**Finding the thickness of a film with (010) faces that gives MgZn2CdS4 (Cm) the wanted electron affinity**

We searched for the thickness of a film with (010) faces that brings the electron affinity of MgZn2CdS4 (Cm) to 3.76 eV within 0.01 eV, calculating each setting with PBEsol in VASP 6.6.1. The available runs are restricted to 3.9, 5.9, 7.8 and 9.8 Å, and intermediate settings were not computed.

The search began at 5.9 Å, where the value is 3.57 eV. Since the value is too low and one run cannot tell which way to go, we checked 3.9 Å as well and found 3.37 eV.

That step went the wrong way, so we moved to 7.8 Å, on the other side, which gives 3.73 eV. The change was in the right direction but too small, and the next run, at 9.8 Å, goes further. It gives 3.76 eV. This is within the tolerance, which ends the search after four runs.